At which share of O replaced by S does the maximum gap near the Fermi level of MgAl2O4 (Cmcm) reach 3.81 eV, within 0.06 eV? Calculations with SG4 in VASP are used to find out. For this, the options are 0, 2.5, 4.17 and 6.25 %, with nothing outside that list.

Run one is at 4.17 % and comes out at 4.33 eV. That is above the target, and a single run does not show which way to move, so a second run is made at 0 %. It gives 5.04 eV. The last two runs, joined by a straight line, suggest about 7.2 %. At 6.25 %, the nearest setting on offer, the result is 3.84 eV. This result is within tolerance, and the search is done.